## Which of the crystals that contain titanium has the wanted minimum direct gap

Which of 12 crystals that contain titanium has a minimum direct gap of 1.77 eV, within 0.09 eV? The minimum direct gap is calculated with LDA in CP2K, one candidate at a time. Earlier calculations give the mean nearest-neighbour distance of each candidate:

```
candidate  structure  mean nearest-neighbour distance (Å)
PbTiO3          P4mm                               1.9815
ZrTiGe2O6       I4mm                               1.9362
Ti2ZnCdO6         R3                               1.9100
TiO2          C222_1                               1.7910
KLaTi2O6      P4/mmm                               2.0827
Zr2TiO6        P-3m1                               2.0890
Ti2BrN2Cl       Pmm2                               2.1464
Ti2InAgO6      I-42m                               2.0130
Cs4TiSe4       P-43m                               2.8943
TiSn3O6       P4/mmm                               2.1012
TiPb3O6       P4/mmm                               2.1195
TiGe3O6       P4/mmm                               2.0049
```

Among crystals that contain titanium, a larger mean nearest-neighbour distance has mostly gone with a smaller minimum direct gap in earlier results. The choice follows this trend. First: TiSn3O6. Result: 1.15 eV. Too low. Next comes Ti2ZnCdO6, with a smaller mean nearest-neighbour distance of 1.9100 Å. Result: 3.16 eV. Linear estimate: a mean nearest-neighbour distance of about 2.0422 Å. Nearest remaining candidate: Ti2InAgO6, at 2.0130 Å. Result: 1.46 eV. A linear estimate from the last two results gives a mean nearest-neighbour distance of about 1.9942 Å. The closest remaining candidate is TiGe3O6, with 2.0049 Å. It gives 1.77 eV. This is the crystal that was looked for, so the search ends.